The task is to find, among 13 crystals of space group P-3m1, one with a minimum optical phonon frequency of 60.6 cm⁻¹ within 4.0 cm⁻¹. Each candidate is calculated in turn with PBEsol in the unnamed code. Known bulk moduli of the candidates, from earlier calculations, are listed below.

| candidate | bulk modulus (GPa) |
|---|---|
| Nb2VC3 | 318 |
| Cu3Pt2 | 169 |
| Ti3Ni2 | 141 |
| ZnNiGe2 | 101 |
| LaCd2Ge2 | 66 |
| Ce2GdO3 | 161 |
| VWN2 | 381 |
| WMoN2 | 397 |
| CuAu5Sn6 | 91 |
| TaMo3N4 | 374 |
| Ta2NbGe3 | 162 |
| Nb4Ru2CN | 262 |
| In2Au2Sn | 70 |

For crystals of space group P-3m1, earlier results suggest that a higher bulk modulus mostly comes with a higher minimum optical phonon frequency. The candidates are picked with this in mind.

The search begins with Ti3Ni2, which gives 151.0 cm⁻¹. That is too high, so a crystal with a lower bulk modulus comes next: LaCd2Ge2, with a bulk modulus of 66 GPa. It gives 61.2 cm⁻¹. That matches the target of 60.6 cm⁻¹, and the search stops after two runs.